### Finding the share of S replaced by Se at which BaS (rock salt) reaches a wanted lattice parameter a

For BaS (rock salt), we ask which share of S replaced by Se gives a lattice parameter a of 6.4714 Å, with a tolerance of 0.0100 Å, and answer it with PBEsol runs in VASP 6.6.1. Runs can be performed at 0, 25, 50, 75 and 100 %, but not at any intermediate setting.

We start at 75 %, which gives 6.4990 Å.

The value is above the target. A second run at 50 % is needed to find the direction, and gives 6.4453 Å.

The search ends without a match. Results for 50 % and 75 %, two adjacent settings, enclose 6.4714 Å but both miss the tolerance. We report 50 %, at 6.4453 Å, as the closest, and estimate from a straight line that the target would be reached at about 62 %.